Calculations with PET-OMAD-S+D3(BJ) in UPET 0.3.1 are used, one candidate at a time, to find which of 15 crystals of three elements reaches an elastic constant C13 of 40.1 GPa, allowing 4.0 GPa. Earlier calculations give the volume per atom of each candidate, as listed in the table below.

| candidate | volume per atom (Å³) |
|---|---|
| ZrSiC2 (R3m) | 12.9 |
| Si5SnC6 (P3m1) | 11.0 |
| Hf2Si3C5 (P3m1) | 12.2 |
| W4Te3Se5 (P3m1) | 20.3 |
| GaInN2 (R-3m) | 10.8 |
| Ca2BrCl3 (P-6m2) | 33.1 |
| AlB5P6 (P-6m2) | 16.4 |
| In7Sb2As5 (R3m) | 29.0 |
| Si5PbC6 (P3m1) | 11.3 |
| Zn5Te3Se2 (I-4m2) | 24.8 |
| AlIn2As3 (P3m1) | 25.6 |
| LiGaSe2 (P-3m1) | 18.0 |
| AlGa2P3 (I-4m2) | 19.7 |
| MgSnN2 (R3m) | 13.7 |
| Si5GeC6 (P3m1) | 10.4 |

Earlier results for crystals of three elements point to a tendency for the elastic constant C13 to be lower when the volume per atom is larger, and the search makes use of this.

First to be calculated is AlGa2P3, which comes out at 65.8 GPa.

The value is too high, which points to a larger volume per atom. The next choice, AlIn2As3 at 25.6 Å³, yields 37.6 GPa.

This meets the target of 40.1 GPa within the tolerance, so this crystal is the match, after two runs.